The workflow varies the thickness of a film with (110) faces for Hf2TiC3 (I4/mmm). It stops when the calculated surface energy is within 0.005 J/m² of 1.876 J/m². All runs use r2SCAN in VASP 6.6.1. Runs are possible only at the following settings: 4.5, 6.8, 9 and 11.3 Å.

A first calculation is made at 11.3 Å. It returns 1.771 J/m². The first run used the setting at one end of the range, and its value is too low. Only settings on one side of it remain. The next run uses 9 Å. It gives 1.795 J/m². The last step went in the right direction but not far enough. The next run goes further, to 6.8 Å. It gives 1.811 J/m². The value approached the target but did not reach it. The setting is moved further, to 4.5 Å. There the value is 1.877 J/m². The result matches the target of 1.876 J/m² within the tolerance. No further runs are needed.